## Target density of ZnGeN2 (P-6m2): scan over pressure

We searched for the pressure that brought the density of ZnGeN2 (P-6m2) to 6.0 g/cm³, within 0.1 g/cm³, using LDA calculations in VASP. Runs could be carried out only at 0, 4, 8 and 12 GPa.

At 0 GPa, the first calculation gave 5.5 g/cm³. The result was too low, and it is known that pressure raises the density. The search therefore moved to 4 GPa, which gave 5.8 g/cm³. Drawing a straight line through the last two results gave about 6.7 GPa for the target. The run at 8 GPa, the nearest possible setting, gave 6.0 g/cm³. This was within the tolerance, and the search ended there.